Among 12 crystals of three elements, the search is for one with a minimum direct gap of 2.90 eV within 0.10 eV, using WC calculations in GPAW, one candidate at a time. The crystal structures had been relaxed with PBEsol before these calculations. Each candidate's mean atomic mass, known beforehand, appears in the table below.

```
candidate         mean atomic mass (u)
PbTiO3 (P4mm)                    60.61
LuAlO3 (I4/mcm)                  49.99
MgTa2O6 (C2/m)                   53.58
TaAlO4 (Cmmm)                    45.32
AlBN2 (P3m1)                     16.45
Ga3InO6 (Cm)                     42.00
Ba2AsCl (R-3m)                   96.26
Zn5Te4Se (I-4)                   91.63
AlGa5N6 (P31m)                   38.30
La2Sn2O7 (Fd-3m)                 57.02
CaMg2Bi2 (P-3m1)                101.33
Ge3SnO8 (C2/m)                   38.72
```

The choice draws on earlier results for crystals of three elements: those with a higher mean atomic mass mostly show a smaller minimum direct gap.

First in line is MgTa2O6, whose minimum direct gap is 4.45 eV. This is too high, so a crystal with a higher mean atomic mass is next: Zn5Te4Se, with 91.63 u. It gives 1.16 eV. Too low. Next comes PbTiO3, whose mean atomic mass is lower, at 60.61 u, and its result is 2.11 eV. With the result too low, La2Sn2O7 is chosen for its lower mean atomic mass of 57.02 u. It yields 2.83 eV. Here the search stops, since this crystal meets the target within the tolerance.